**Searching crystals of space group C2/m for the desired effective electron mass**

This section follows a search through 9 crystals of space group C2/m for an effective electron mass of 0.7 mₑ, with a tolerance of 0.1 mₑ, where each candidate was calculated in turn with optB86b-vdW in VASP. Each structure entered these calculations after a prior relaxation with PBEsol. The table below lists the band gap of each candidate, as known from earlier calculations.

```
candidate   band gap (eV)
Ba2GeSnF12          5.356
InBiO3              1.685
Mg5Cd2O7            1.717
Sr2ZrSnO6           4.020
Mg5Zn2O7            2.828
ScInO3              2.972
GaInO3              1.491
Ba2SiGeF12          6.158
Mg5Sn2O7            1.101
```

Since earlier results for crystals of space group C2/m mostly pair a larger band gap with a larger effective electron mass, candidates were chosen with this in mind. The search begins with InBiO3, which gives an effective electron mass of 0.3 mₑ. To raise the value, the search moves to a larger band gap and takes Sr2ZrSnO6 (4.020 eV), which gives 0.5 mₑ. As the result falls short of the target, Ba2GeSnF12, with a larger band gap of 5.356 eV, is calculated next and gives 0.7 mₑ. This is the crystal the search was looking for, so no further candidates were examined.